Calculations with MACE-MPA-0, carried out in MACE 0.3.16 for one candidate after another, are used to find which of 13 crystals that contain titanium has a Young's modulus of 139 GPa within 10 GPa.

For every candidate the volume per atom is already known from earlier calculations. The table below collects these values.

| candidate | structure | volume per atom (Å³) |
|---|---|---|
| BaEuTi2O6 | P4/mmm | 12.68 |
| Ti3Pb2O8 | C2/m | 14.12 |
| TiAlAg2 | P4/mmm | 16.76 |
| Hf2TiNiSi4 | Pm | 15.21 |
| Ca2TiSiO6 | P4/mmm | 10.51 |
| Sc2Ti2O7 | Fd-3m | 10.90 |
| Ti5Ni3Si8 | Pm | 13.68 |
| Ti2MoSi4Ge2 | C222 | 14.50 |
| Ti3TaC4 | Pm-3m | 10.43 |
| BaTiS3 | R3m | 22.89 |
| RbLiTi4O8 | F-43m | 12.48 |
| Ti4Al3Ga | Pmmm | 16.00 |
| HfTiSiGe | P2_1/m | 16.56 |

Within crystals that contain titanium, earlier results show the Young's modulus mostly falling as the volume per atom rises, so that a larger volume per atom points to a lower Young's modulus. This guides the selection.

Calculated first, Ti3TaC4 has a Young's modulus of 530 GPa.

Above the target as it is, this result calls for a crystal with a larger volume per atom. The choice falls on BaTiS3, with 22.89 Å³, which gives 50 GPa.

Being too low, the value points to a smaller volume per atom. Accordingly, TiAlAg2 (16.76 Å³) is calculated next, giving 85 GPa.

The result lies below the target. The next candidate therefore has a smaller volume per atom, namely Hf2TiNiSi4 at 15.21 Å³, and gives 145 GPa.

Here the target of 139 GPa is met, and the crystal in question has been found after four runs.